For ScNiSb (half-Heusler), we search for the share of Ni replaced by Pd that gives a longitudinal speed of sound of 5.12 km/s, with a tolerance of 0.03 km/s. The calculations use PBEsol in VASP. You can pick from 0, 25, 50, 75 and 100 %, and no other settings are possible for the runs.

At 50 %, our first calculation gives 5.23 km/s.

That is too high. One run does not tell us which way to go, so we make a second run at 25 %, which gives 5.38 km/s.

Fitting a straight line to the last two points gives about 68 %. The closest setting we can use is 75 %, with a result of 5.10 km/s.

This value is close enough to the target, and we stop after three runs.